At which pressure does the volume per atom of AlB7N8 (Cm) reach 8.61 Å³, within 0.06 Å³? To answer this, calculations with PBE+D3(BJ) in VASP are run at several settings. In answering it, we can draw only on calculations at 0, 1, 2 and 4 GPa, the settings at which runs are possible.

We begin at 1 GPa, where the calculation yields 9.36 Å³. The result up to this point is too high. It is known that pressure lowers the volume per atom, so the setting has to be shifted accordingly, and with 4 GPa the calculation gives 8.57 Å³. Since this is within the tolerance, no further runs are needed, and the search ends after two runs.